This search looks for the thickness of a film with (10-10) faces at which the work function of Mg5In (P-62m) equals 3.502 eV within 0.009 eV. Each run is a PBEsol calculation in VASP. Calculations can be run at 4.8, 9.6, 14.4 and 19.2 Å, but not at values in between or beyond these.

The run at 19.2 Å comes first and gives 3.469 eV. Run one was made at the extreme setting and fell short of the target. With the remaining settings all on one side, 9.6 Å came next. Its result was 3.553 eV. The target is between what 9.6 Å and 19.2 Å gave, so I go to 14.4 Å in between and get 3.505 eV. The value is within the tolerance, which completes the search in three runs.